# A search over crystals that contain germanium for a chosen elastic constant C11

Which of 11 crystals that contain germanium has an elastic constant C11 of 55.1 GPa, give or take 9.0 GPa? To answer this, we calculate the elastic constant C11 of one candidate after another, using MACE-MPA-0+D3(BJ) in MACE 0.3.16. From earlier calculations we know the formation energy of each candidate, and these values are collected in the table that follows.

| candidate | structure | formation energy (eV/atom) |
|---|---|---|
| ZrGe2SnO6 | R3m | -2.057 |
| Ge2CO2 | I-4m2 | -0.780 |
| Cd2SiGeN4 | I-4 | -0.407 |
| GeSeS | P3m1 | -0.257 |
| ZrGeO4 | P-42_1m | -2.620 |
| CaCu2GeTe4 | I-4 | -0.266 |
| SiGeO4 | F-43m | -2.312 |
| GeO2 | rutile | -1.888 |
| ZnGeN2 | R3m | -0.160 |
| GeBiTe3 | P-31m | -0.157 |
| ZrHfGe2O8 | I-4m2 | -2.776 |

Earlier results for crystals that contain germanium show that those with a higher formation energy mostly have a lower elastic constant C11, and we use this to guide the choice of candidates.

We start with ZrGe2SnO6, whose elastic constant C11 comes out as 211.7 GPa. Too high. A crystal with a higher formation energy should bring us closer, so we try Cd2SiGeN4 with -0.407 eV/atom, which gives 240.0 GPa. Against our expectation, the result for Cd2SiGeN4 moved away from the target, a reminder that the formation energy is only a rough guide. The search continues. Because the value is above the target, we look for a higher formation energy and take GeBiTe3 (-0.157 eV/atom). Its result is 60.8 GPa. The search among the crystals is complete, since this one meets the target of 55.1 GPa.